Calculations with PBEsol, run in VASP 6.6.1, can tell us at which biaxial strain in the (001) plane the density of Al3SbAs2 (Cm) comes to 3.83 g/cm³, within a tolerance of 0.01 g/cm³. Only the following settings can be computed: 0, +1, +2 and +3 %.

At +1 %, the starting point, the result is 3.87 g/cm³. With the current result too high, physics offers a clear hint: stretching a crystal usually lowers its density. Following that hint, the search moves to +3 %, which gives 3.79 g/cm³. If the result changed in a straight line, the target would lie at about +2.0 %. The run at +2 %, the nearest available setting, gives 3.83 g/cm³. That result lies within the tolerance, and the search ends here, after three runs.